# Screening films with (10-10) faces by surface energy

Search across 12 films with (10-10) faces. Target surface energy: 2.17 J/m² ± 0.09 J/m². Each candidate is run with PBEsol in the unnamed plane-wave code. Mean nearest-neighbour distance of the candidates, from earlier calculations:

```
candidate          crystal structure    film  mean nearest-neighbour distance (Å)
LiAgCl2(10-10)                  R-3m   7.5 Å                                2.420
K2RhF6(10-10)                  P-3m1   9.9 Å                                2.100
Ni2Cu7(10-10)                  P-31m   3.7 Å                                2.384
Nb2N3(10-10)                   P-3m1  10.4 Å                                1.806
LuS(10-10)                 NiAs type  18.8 Å                                2.664
Ta2C(10-10)                CdI2 type  10.7 Å                                2.143
AgPtBi2(10-10)                 P-3m1   3.8 Å                                2.760
Mg2Zn3CdO6(10-10)               P31m   5.0 Å                                1.920
AlN(10-10)                  wurtzite  16.2 Å                                1.857
BaCu4As2(10-10)                 R-3m   4.8 Å                                2.485
CuAu5Sn6(10-10)                P-3m1  11.2 Å                                2.719
ScInN2(10-10)                   R-3m   4.7 Å                                2.095
```

Guide for the selection: in earlier results for films with (10-10) faces, mean nearest-neighbour distances and surface energies mostly move in opposite directions. Mg2Zn3CdO6(10-10) is run first and gives 1.21 J/m². This lies below the target. A crystal with a smaller mean nearest-neighbour distance is tried next: Nb2N3(10-10), at 1.806 Å. The result is 2.25 J/m². This crystal is the one the search was looking for.